In this exercise we ask at which biaxial strain in the (001) plane the volume per atom of WMoN2 (Pmm2) reaches 10.561 Å³, within 0.020 Å³. We answer the question with PBE calculations in the unnamed plane-wave code. You are limited to the settings 0, +1, +2 and +3 %, and no runs can be made at values in between.

A first run at 0 % gives a value of 10.271 Å³. Our current result is too low, and we know that stretching a crystal usually gives it more volume. This tells us which side of the range to search, and the next run, with +2 %, gives 10.553 Å³. This result is within the tolerance, which completes the search.